# The share of In replaced by B that gives InAlN2 (Cm) a chosen mean nearest-neighbour distance

We seek the share of In replaced by B for which the mean nearest-neighbour distance of InAlN2 (Cm) equals 1.945 Å within 0.020 Å. The calculations are done with PBEsol using VASP 6.6.1. Only the settings 0, 33.3, 66.7 and 100 % were available for the runs.

Run one is at 33.3 %, with a result of 1.808 Å. The value falls short of the target. A second run at 66.7 % is needed to find the direction. It yields 1.712 Å. That step led away from the target. So the next setting is 0 %, in the opposite direction. The result is 1.955 Å. The tolerance is met, and the search stops after three runs.